Which of 9 crystals that contain germanium has a longitudinal speed of sound of 7.938 km/s, within 0.100 km/s? The longitudinal speed of sound is calculated with PBEsol in VASP, one candidate at a time. For each candidate, the volume per atom is known from earlier calculations:

```
candidate  structure  volume per atom (Å³)
Si5Ge          I-4m2                  20.4
Mg2SiGeO6         R3                   9.3
SrAlGeH         P3m1                  18.8
Li2MoGeO6        R-3                   9.5
SiGe          P6_3mc                  21.2
GeSnO4          Pmmm                  10.9
MoSiGe        P4/nmm                  14.1
Si2Ge3Sn       I-4m2                  23.4
CaRh2Ge2      I4/mmm                  17.6
```

In earlier results for crystals that contain germanium, those whose volume per atom is larger mostly have a lower longitudinal speed of sound. The selection follows this rule, restricted to crystals that contain germanium.

The first candidate is MoSiGe, with a longitudinal speed of sound of 7.333 km/s.

The result falls short of the target. Next is GeSnO4, whose volume per atom is smaller at 10.9 Å³, and it gives 7.183 km/s.

GeSnO4 does not follow the rule of thumb, and the volume per atom evidently is not all that matters. The search goes on. The next candidate, Mg2SiGeO6, has a smaller volume per atom of 9.3 Å³ and gives 8.784 km/s.

By linear estimate from the last two results, the target lies near a volume per atom of 10.1 Å³. The closest remaining candidate, Li2MoGeO6 at 9.5 Å³, gives 7.927 km/s.

This crystal is the one that was looked for. No further candidates are checked.